The aim is to find the biaxial strain in the (100) plane at which Cd3HgSe4 (Pm) has a density of 6.31 g/cm³, to within 0.02 g/cm³. Calculations use r2SCAN in VASP 6.6.1. Calculations can be done at -3.6, -2.4, -1.2 and 0 % only, which sets the resolution of the answer.

The first run, at 0 %, gives 6.08 g/cm³. So far the result is too low. It is known that stretching a crystal usually lowers its density. This points to -1.2 % as the next setting, which yields 6.17 g/cm³.

From the last two runs, a linear estimate gives -3.1 %. At -3.6 %, the closest available setting, the result is 6.34 g/cm³. Since the target falls between the values at -3.6 % and -1.2 %, the next run is at -2.4 %. The result is 6.25 g/cm³. Neither -3.6 % nor -2.4 % meets the tolerance, although the target of 6.31 g/cm³ lies between their results and the two settings are neighbours. The closest result is 6.34 g/cm³, from -3.6 %. Drawing a straight line between both results gives about -3.2 % for the target.